Using LDA in SIESTA, we calculate the effective electron mass of one candidate at a time, looking among 11 crystals that contain nitrogen for one that gives 0.10 mₑ within 0.02 mₑ. The geometry of each crystal comes from an earlier relaxation with PBEsol, a separate method.

From earlier calculations, we already know the band gap of each candidate. They are listed here.

```
candidate	band gap (eV)
YScN2 (P3m1)	1.2
GeSn2N4 (P2_1/m)	0.6
Sn3N4 (P31c)	0.4
SiGe5N8 (I-4)	2.4
ZrSi2Ge3N8 (Pm)	2.2
Li3AgH8N4 (I-4)	1.8
AlB3N4 (Pm)	2.6
Al5GaN6 (P31m)	4.0
AlGa5N6 (P3m1)	2.3
YSc2InN4 (I-4m2)	0.6
YAl2GaN4 (P2/m)	0.6
```

For crystals that contain nitrogen, earlier results suggest that a larger band gap usually goes with a larger effective electron mass. This helps us decide which candidate to try. First up is Al5GaN6, for which we obtain 0.33 mₑ. We are above the target, so we go to AlB3N4, whose band gap of 2.6 eV is smaller. This gives 0.63 mₑ. The rule of thumb did not hold for AlB3N4, whose result moved away from the target. Other things besides the band gap play a role, so the search goes on. To bring the value down toward the target, we try Sn3N4, with a smaller band gap of 0.4 eV. The result is 0.11 mₑ. The search ends with Sn3N4, at 0.11 mₑ. That meets the target, and it needed three runs.